Goal: find the thickness of a film with (110) faces at which the mean nearest-neighbour distance of InP (zinc blende) reaches 2.5205 Å, within 0.0010 Å. Calculations with PBEsol in GPAW 26.7.0 answer this. We can run at 4.2, 8.3, 12.5 and 16.6 Å, nothing in between.

The first run, at 12.5 Å, gives 2.5234 Å.

That is too high, and one run does not show which way to go, so a second run is made at 8.3 Å. It gives 2.5204 Å. The search ends with this run, as the result lies within the tolerance.